# Searching films that contain cadmium for a given electron affinity

This section looks for one among 11 films that contain cadmium with an electron affinity of 4.5 eV, within 0.1 eV. Candidates are calculated one at a time with PBE in Quantum ESPRESSO.

Earlier calculations give the band gap for every candidate. They are listed below.

| candidate | crystal structure | film | band gap (eV) |
|---|---|---|---|
| Zn4CdSe5(11-20) | R3m | 6.2 Å | 1.8 |
| CaCdF4(101) | P4/mmm | 6.4 Å | 4.2 |
| CdO(110) | zinc blende | 14.6 Å | 0.4 |
| ZnCdSe2(11-20) | P3m1 | 10.5 Å | 1.5 |
| Zn4CdTe2S3(11-20) | R3m | 6.2 Å | 1.9 |
| CdPbSeS(11-20) | R3m | 4.1 Å | 1.9 |
| CdSiSbN(11-20) | P3m1 | 3.9 Å | 1.6 |
| Cd3HgSe2S2(010) | Cm | 10.8 Å | 1.1 |
| MgZn2CdS4(11-20) | P3m1 | 7.9 Å | 2.4 |
| Mg3Cd3Te2SeS3(10-10) | P31m | 6.5 Å | 2.1 |
| Zn2CdO3(110) | – | 10 Å, Cd at the surface | 0.4 |

The choice is guided by earlier results. For films that contain cadmium, those with a larger band gap mostly show a smaller electron affinity.

The search starts with CdPbSeS(11-20). It gives 3.2 eV. This is too low. So the next candidate should have a smaller band gap. It is CdO(110), with a band gap of 0.4 eV. It gives 5.3 eV. By a linear estimate, the target needs a band gap of about 1.0 eV. Among the remaining crystals, Cd3HgSe2S2(010) is closest (1.1 eV). It gives 4.5 eV. This is the crystal that was looked for. The search ends here.